## Matching a required effective hole mass within crystals that contain aluminium

The task is to find, among 11 crystals that contain aluminium, one whose effective hole mass is 0.35 mₑ within 0.08 mₑ. The effective hole mass comes from PBE calculations in FLEUR MaX-R8.1, run for one candidate at a time. These runs start from structures that had already been relaxed with PBEsol. Earlier calculations already provide the minimum direct gap of all candidates:

```
candidate,structure,minimum direct gap (eV)
YAlN2,P4/mmm,0.50
Sc3Al2InN6,C2/m,0.85
YAlN2,R3m,2.56
Al2SbAs,P3m1,0.33
LaScAl2O6,R32,3.84
Sc2AlGaO6,P-6m2,3.45
Sc2AlGaN4,P3m1,2.87
YAlIn2N4,Pm,1.05
AlB2AsP2,I-4m2,0.65
Sc2AlInN4,I4/mmm,0.92
Al3BN4,P-43m,3.37
```

Earlier results for crystals that contain aluminium show that those with a larger minimum direct gap mostly have a larger effective hole mass. That guides the choice of the next candidate.

For Sc2AlGaN4, the first candidate, the result is 3.36 mₑ. Too high. The next candidate is Al2SbAs, whose minimum direct gap is smaller at 0.33 eV, and it gives 0.23 mₑ. A linear estimate from the last two points places the target near a minimum direct gap of 0.43 eV. The nearest candidate left is YAlN2 (P4/mmm) (0.50 eV), which gives 0.23 mₑ. That is too low, so the next pick has a larger minimum direct gap: AlB2AsP2, with 0.65 eV. It gives 0.29 mₑ. That is within the tolerance, so this crystal is the one being looked for.